# Search for the biaxial strain in the (001) plane that yields a target mean nearest-neighbour distance in Si2Ge2SnC (I-4m2)

For Si2Ge2SnC (I-4m2), the biaxial strain in the (001) plane yielding a mean nearest-neighbour distance of 2.2619 Å to within 0.0020 Å is sought. r2SCAN calculations with the unnamed code are used for this purpose. Only the settings -1.6, -0.8, 0, +0.8 and +1.6 % were accessible to the calculations.

At 0 %, a value of 2.2544 Å is obtained.

+0.8 % was tried next, because the value so far was too low and stretching a crystal usually moves its atoms apart. It gave 2.2626 Å.

With this value, the target of 2.2619 Å is reached within the tolerance after two runs, and the search was stopped.